Using PBE in VASP, the maximum zone-centre phonon frequency without LO shift of 15 crystals of space group P3m1 is calculated one candidate at a time until one lies within 10 cm⁻¹ of 531 cm⁻¹. The mean nearest-neighbour distance of each candidate, known from earlier calculations, is listed below.

```
candidate,mean nearest-neighbour distance (Å)
Ga5InAs3P3,2.430
ZnCd2HgS4,2.494
MgCd2Se3,2.641
MgCoO2,1.981
ZnCd2HgSe4,2.616
Al3SbP2,2.430
MgZn2CdS4,2.398
MgCdO2,2.046
Cd2HgTe2S,2.721
Ga2InAs2P,2.497
Be2Hg2SeS3,2.294
ZnCd2HgTe4,2.799
MgCd3Te2S2,2.633
Pb2SeS,2.918
ZnHg2S3,2.472
```

Among crystals of space group P3m1, a larger mean nearest-neighbour distance has mostly gone with a lower maximum zone-centre phonon frequency without LO shift in earlier results, and the search uses this as a guide.

The first candidate is MgCd2Se3, with a maximum zone-centre phonon frequency without LO shift of 279 cm⁻¹. The result falls short of the target. The next candidate therefore has a smaller mean nearest-neighbour distance: MgCdO2 (2.046 Å), which gives 533 cm⁻¹. This crystal satisfies the tolerance and is the one looked for, and the search concludes after two runs.